Question: at which strain along [110] under uniaxial stress does the transverse strain of Ni3Cu (I4/mmm) reach 1.011 %, within 0.100 %? Calculations with SevenNet-l3i5 in SevenNet are used to find out. Calculations are limited to -3, -1.5, +1.5 and +3 %.

Beginning with +1.5 %, the value comes out at -0.520 %. Current value too low. As a crystal that is stretched in one direction usually shrinks across it, -1.5 % is the setting to try now. It gives 0.510 %. The last two runs, joined by a straight line, put the target near -3.0 %. Next is -3 %, the nearest available, with 1.011 %. This meets the target of 1.011 %. Search ends.